Here is our question. At which share of In replaced by Al does the lattice parameter a of In3AsP2 (Cm) reach 20.5023 Å, within 0.0800 Å? We answer it with PBE calculations in GPAW 26.7.0. Only the following settings can be chosen for a run: 0, 33.3, 66.7, 83.3 and 100 %.

The first run is at 33.3 %. It gives 21.5687 Å.

The target is lower than this. With only one run, the direction is unknown. So we also calculate at 0 %, which yields 22.1082 Å.

Draw a straight line through the last two runs. It reaches the target at about 99 %. The nearest available setting is 100 %, which gives 20.5123 Å.

That is what we wanted. The target of 20.5023 Å is reached within the tolerance, and the search ends after three runs.